This memo describes a search for the strain along [11-20] under uniaxial stress at which ZnCd2Cl6 (P-3m1) has a band gap of 3.60 eV, with a tolerance of 0.01 eV. The calculations use PBE+D4 in VASP. Structural relaxation was carried out in advance with r2SCAN+D3(BJ), not with the method used for the values reported here. Only the following settings can be evaluated: 0, +1.5, +3 and +4.5 %.

A first calculation at 0 % yields 3.66 eV. The opening run was placed at the end of the range and returned a value above the target. This leaves candidate settings on one side only. The run at +1.5 % follows and yields 3.62 eV. The change was in the correct direction but insufficient, so the search continues further to +4.5 %, where the value is 3.54 eV. With the target enclosed by the values at +1.5 % and +4.5 %, the search continues at +3 %, which yields 3.59 eV. This satisfies the tolerance, and the search is concluded. By interpolation between the runs, a value of exactly 3.60 eV corresponds to about +2.50 %.